Problem: determine the biaxial strain in the (001) plane that gives GaInAs2 (P-4m2) a mean nearest-neighbour distance of 2.5268 Å ± 0.0010 Å. Method: vdW-DF-C09, as run in SIESTA. Calculations are available only at the following settings: -1.5, -0.75, 0, +0.75 and +1.5 %.

At 0 %, the starting point, the result is 2.5374 Å. Result so far: too high. Physical basis for the next step: stretching a crystal usually moves its atoms apart. Next setting: −0.75 %, giving 2.5306 Å. From a linear estimate based on the last two runs, the target should be reached at roughly −1.17 %. The nearest available setting is −1.5 %, so the next run is made there. It gives 2.5236 Å. Neither −1.5 % nor −0.75 % gives a result within the tolerance, although these neighbouring settings bracket the target of 2.5268 Å. Of the two, −1.5 % is closer, with 2.5236 Å. Interpolating linearly between them gives about −1.16 % for the target.